We look for the pressure that brings the mean nearest-neighbour distance of Cs2TiCl6 (Fm-3m) to 2.572 Å within 0.004 Å, calculating with r2SCAN in VASP. We can perform runs at 0, 2, 4 and 6 GPa, but at no other settings.

We begin at 0 GPa, which yields 2.644 Å.

The value so far is too high. Since pressure usually brings the atoms closer together, the next run moves to 2 GPa, which gives 2.607 Å.

A linear estimate from the last two points puts the target near 3.9 GPa, so the run is made at 4 GPa, the closest setting available, and gives 2.583 Å.

The change was in the right sense but too small. A run further along, at 6 GPa, returns 2.563 Å.

The target of 2.572 Å lies between the results for 4 GPa and 6 GPa, which are neighbouring settings, but neither result is within the tolerance. The closest is 6 GPa, with 2.563 Å. A straight line between the two results reaches the target at about 5.1 GPa.